Finding the thickness of a film with (0001) faces that gives SiO2 (P3_221) its wanted band gap

Which thickness of a film with (0001) faces gives SiO2 (P3_221) a band gap of 3.541 eV, within 0.010 eV, is the question here, and calculations with PBEsol in Quantum ESPRESSO settle it. We restrict the runs to 5.5, 7.3, 9.1 and 10.9 Å, and no intermediate settings are computed.

We begin at 7.3 Å and obtain 3.634 eV. The value lies above the target. One run alone does not reveal the direction, so we try 10.9 Å next and obtain 3.760 eV. The result moves away from the target. We turn to the other side, at 5.5 Å, and obtain 3.537 eV. This is within the tolerance of the target value, so the search ends.